It is to be determined at which biaxial strain in the (001) plane a Fermi velocity of 2.405 ×10⁵ m/s ± 0.020 ×10⁵ m/s is obtained for YNbZnPt (Pm). PBE calculations are run in VASP 6.6.1 for this. Runs may be carried out at -1, -0.5, 0, +0.5 and +1 %, and at no other settings.

At 0 %, a value of 2.486 ×10⁵ m/s is found in the first run.
This is too high, and with one run it is not yet known which way to go. A second run is made at -0.5 %, giving 2.408 ×10⁵ m/s.
Since the tolerance is satisfied, the search stops at this point, after two runs.